The mean nearest-neighbour distance of GaAlP2 (Cm) should come to 2.378 Å, within 0.001 Å. The strain along [010] under uniaxial stress that achieves this is sought with PBE in VASP 6.6.1. The available settings are -2.25, -1.5, -0.75 and 0 %, and nothing in between can be run.

Starting at 0 % yields 2.382 Å. The value so far is too high. Since stretching a crystal usually moves its atoms apart, the next setting is −0.75 %. It gives 2.378 Å. This lies within the tolerance. Done in two runs.